# Screening crystals that contain bismuth for a crystal with a given maximum zone-centre phonon frequency without LO shift

We want to find, among 13 crystals that contain bismuth, one whose maximum zone-centre phonon frequency without LO shift is 782.89 cm⁻¹ to within 20.00 cm⁻¹. Each candidate is calculated in turn with PET-MAD-S 1.6 in UPET 0.3.1. The table below lists the volume per atom of each candidate, taken from earlier calculations.

```
candidate,volume per atom (Å³)
PbBi2Te4 (I-4m2),36.658
Li3BiO4 (Pmn2_1),11.905
SrHfBi2Sb2 (Aem2),30.093
CuBiBr4 (R-3m),28.560
Ca4Bi2PN (Amm2),26.579
Mg3BiAs2P (P-6m2),29.485
Li2AuBi (F-43m),19.077
InTlBi2 (P4/mmm),30.959
Li2NbBiO6 (R3),10.984
Ca2Y2Bi2C (P-6m2),30.164
Ca4NbBiS8 (C2/m),25.296
AgBiF4 (Pmn2_1),14.227
Cs2AgBiSb2 (P-4m2),39.864
```

The choice is guided by a trend seen in earlier results for crystals that contain bismuth: a larger volume per atom mostly comes with a lower maximum zone-centre phonon frequency without LO shift.

A first calculation for Ca2Y2Bi2C yields a maximum zone-centre phonon frequency without LO shift of 428.04 cm⁻¹. That falls short, so a crystal with a smaller volume per atom is next. For AgBiF4, with a volume per atom of 14.227 Å³, we find 395.33 cm⁻¹. Here the rule of thumb fails: AgBiF4 lies further from the target, which shows that the volume per atom is not the only factor. Being below the target, this points to a smaller volume per atom, so we try Li2NbBiO6 at 10.984 Å³. It yields 788.56 cm⁻¹. The result agrees with 782.89 cm⁻¹ within the tolerance, so this is the crystal that was sought.